For AlCuAgPt (Pmmm), the pressure giving a lattice parameter b of 3.845 Å (within 0.001 Å) is determined by a series of PBEsol runs in VASP 6.6.1. No settings other than 0, 3, 6 and 9 GPa were considered in the runs.

At 0 GPa, the first run yields 3.849 Å. It is known that pressure usually shortens the lattice parameters. As the current value is too high, 6 GPa is run next and gives 3.836 Å. A straight line through the last two runs reaches the target at about 1.8 GPa. The nearest available setting, 3 GPa, gives 3.845 Å. This result lies within the tolerance, so no further runs are made.

The table below gives every run in the order performed.

| pressure (GPa) | b (Å) |
|---|---|
| 0 | 3.849 |
| 6 | 3.836 |
| 3 | 3.845 |